The question is which of 10 crystals that contain mercury has a transverse speed of sound of 2.2 km/s, within 0.1 km/s. The transverse speed of sound is calculated with PBE in VASP, one candidate at a time.

Here is the volume per atom for each candidate, taken from earlier calculations:

| candidate | volume per atom (Å³) |
|---|---|
| ZnCdHg2Te4 (Pmm2) | 34.8 |
| MgZn2HgS4 (P3m1) | 22.5 |
| TlHgCl3 (cubic perovskite) | 30.3 |
| LiMg2Hg (Heusler) | 19.5 |
| Zn2Cd2HgS5 (R3m) | 23.8 |
| Zn2BeHgS4 (P3m1) | 20.2 |
| ZnCd2HgS4 (P3m1) | 24.8 |
| Zn2Hg3Te4Se (Cm) | 32.4 |
| MgHgS2 (P3m1) | 25.0 |
| HgTe (rock salt) | 29.0 |

Going by earlier results for crystals that contain mercury, those with a larger volume per atom mostly have a lower transverse speed of sound. This guides which one to try.

First up is TlHgCl3, which gives 1.2 km/s. With the last result too low, Zn2BeHgS4 follows (volume per atom 20.2 Å³, which is smaller), and it gives 2.5 km/s. Drawing a straight line through the last two points, the target sits near a volume per atom of 22.5 Å³. The closest remaining candidate is MgZn2HgS4 at 22.5 Å³, which gives 2.2 km/s. It falls within the tolerance, so the crystal has been found.